Worked example: searching crystals of four elements for a given mean nearest-neighbour distance

Among 14 crystals of four elements, we search for one with a mean nearest-neighbour distance of 2.53 Å within 0.05 Å, calculating each candidate separately with r2SCAN+D3(BJ) in VASP. We start from the mean atomic mass, which is known for all candidates:

```json
[
  {"candidate": "InSb2S4Cl (C2/m)", "mean atomic mass (u)": 65.3},
  {"candidate": "TaMoTe2S2 (P3m1)", "mean atomic mass (u)": 99.4},
  {"candidate": "Bi5SbTe4S5 (Cm)", "mean atomic mass (u)": 122.5},
  {"candidate": "H5C5N3O (P-1)", "mean atomic mass (u)": 8.8},
  {"candidate": "NbWMoS6 (Cm)", "mean atomic mass (u)": 62.8},
  {"candidate": "Zr2Hf3Te5S5 (P3m1)", "mean atomic mass (u)": 101.1},
  {"candidate": "InBi2SbTe6 (Pm)", "mean atomic mass (u)": 142.0},
  {"candidate": "ZrHfNb2Se8 (P2/m)", "mean atomic mass (u)": 90.6},
  {"candidate": "GaB5P3N3 (Amm2)", "mean atomic mass (u)": 21.6},
  {"candidate": "Bi6Te3Se2S4 (Cm)", "mean atomic mass (u)": 128.2},
  {"candidate": "WMo3Se4S4 (P3m1)", "mean atomic mass (u)": 76.3},
  {"candidate": "NbW2MoS8 (P3m1)", "mean atomic mass (u)": 67.8},
  {"candidate": "ReWSe2S2 (P-6m2)", "mean atomic mass (u)": 98.7},
  {"candidate": "RbHg2AsSe (I-4m2)", "mean atomic mass (u)": 128.1}
]
```

To guide the choice, we use a trend from earlier results for crystals of four elements: those with a higher mean atomic mass mostly have a larger mean nearest-neighbour distance.

To start, we take RbHg2AsSe, which gives 2.77 Å. To bring the result down, the search picks a crystal with a lower mean atomic mass: Zr2Hf3Te5S5 (101.1 u). It gives 2.68 Å. By a straight line through the two latest results, the target lies near a mean atomic mass of 56.1 u. Trying NbWMoS6 (62.8 u) gives 2.41 Å. A straight line through the last two results puts the target at a mean atomic mass of about 79.8 u. Of the remaining candidates, WMo3Se4S4 (76.3 u) comes nearest and gives 2.46 Å. Next, a linear estimate gives a mean atomic mass of about 95.2 u, and ReWSe2S2, with 98.7 u, is the closest candidate left. It gives 2.47 Å. To bring the value up, the next candidate has a higher mean atomic mass: TaMoTe2S2 (99.4 u). It returns 2.55 Å. That result matches the target of 2.53 Å, and the search stops after six runs.